Strain along [001] under uniaxial stress as a control parameter for the transverse strain of NaNO2 (Imm2)

The question addressed here is at which strain along [001] under uniaxial stress the transverse strain of NaNO2 (Imm2) reaches 0.14 %, within 0.03 %. It is answered by BLYP+D3(BJ) calculations in SIESTA 5.4.2. Only the settings -1.6, -0.8, +0.8 and +1.6 % are accessible to the calculations.

Starting at -1.6 %, the calculation returns 0.28 %. The current value is too high. It is known that a crystal that is stretched in one direction usually shrinks across it. The search therefore moves to +0.8 %, which yields -0.15 %. A linear estimate from the last two runs gives about -0.82 %. Since -0.8 % is the nearest available setting, it is used next, yielding 0.14 %. With this result inside the tolerance, the search ends.